The biaxial strain in the (0001) plane at which the minimum direct gap of NaS (P6_3/mmc) reaches 3.197 eV, within 0.006 eV, is determined from PBE0@PBE calculations performed with GPAW. The geometries used here were obtained from an earlier relaxation with PBEsol. The search was confined to the discrete settings 0, +1, +2 and +3 %.

The first run, at 0 %, gives 3.084 eV. The value from the first run at an extreme setting was found to be too low, which left settings on one side only. +1 % was taken next and gave 3.128 eV. The target is estimated at roughly +2.6 % by a straight line through the last two points. The calculation is performed at the nearest available setting, +3 %, giving 3.200 eV. This result is within the tolerance, so the search was concluded.